One candidate at a time, rev-vdW-DF2 calculations in CP2K 2026.2 are used to find which of 9 crystals of the CdI2 type reaches a Fermi velocity of 5.42 ×10⁵ m/s, to within 0.09 ×10⁵ m/s. Values of volume per atom for the candidates are known from earlier calculations and are given in the following table.

```
candidate  volume per atom (Å³)
TaSe2                      22.2
IrTe2                      25.7
TiSe2                      21.8
PdTe2                      25.8
GeSe2                      23.4
Ta2C                       13.7
TiS2                       18.8
NiTe2                      23.7
WS2                        17.8
```

For crystals of the CdI2 type, a larger volume per atom has mostly been found together with a higher Fermi velocity in earlier results. The next candidate was selected on this basis.

WS2 is calculated first: 4.48 ×10⁵ m/s.

To raise the value, TiSe2 is calculated (volume per atom 21.8 Å³, larger): 3.75 ×10⁵ m/s.

Contrary to expectation, TiSe2 lies further from the target. So the volume per atom alone does not decide the outcome, and the search goes on. Since the result is too low, PdTe2 follows, its volume per atom being larger at 25.8 Å³. It gives 6.55 ×10⁵ m/s.

Linear estimate: volume per atom about 24.2 Å³. The closest remaining candidate is NiTe2, at 23.7 Å³. Result: 5.47 ×10⁵ m/s.

With this result the search ends, since this crystal is the one being looked for.